**Which of the crystals that contain zirconium reaches the wanted formation energy**

Using CP2K with PBEsol, the workflow calculates the formation energy of 11 crystals that contain zirconium one by one until it finds a value of −0.495 eV/atom, within 0.100 eV/atom. For each candidate, the volume per atom is known from previous calculations. The values are as follows.

```
candidate           volume per atom (Å³)
ZrHfTiSiO8 (I-4)                    10.2
Zr2Fe2AsI (R3m)                     17.4
ZrSiGe4Sn2 (Pm)                     27.4
Zr3TiSe8 (I-42m)                    23.3
ZrHfAl4 (F-43m)                     17.4
ZrNbN2 (P4/mmm)                     11.3
Zr4Pt7Ge6 (Im-3m)                   16.9
ZrHf3O8 (Cm)                        14.2
Zr2SiN4 (Pm)                        14.6
ZrAlCu2 (Heusler)                   14.8
BaCaZrTiO6 (F-43m)                  13.2
```

Since, among crystals that contain zirconium, the formation energy has mostly been higher where the volume per atom is larger, the workflow takes this into account when choosing the next candidate.

1. The first candidate is Zr2SiN4, whose formation energy comes out as −1.225 eV/atom.
2. Since the result lies below the target, a crystal with a larger volume per atom is taken next: ZrHfAl4, at 17.4 Å³, which gives −0.496 eV/atom.

Since the result lies within the tolerance around the target of −0.495 eV/atom, this crystal is the one sought, and the search is complete.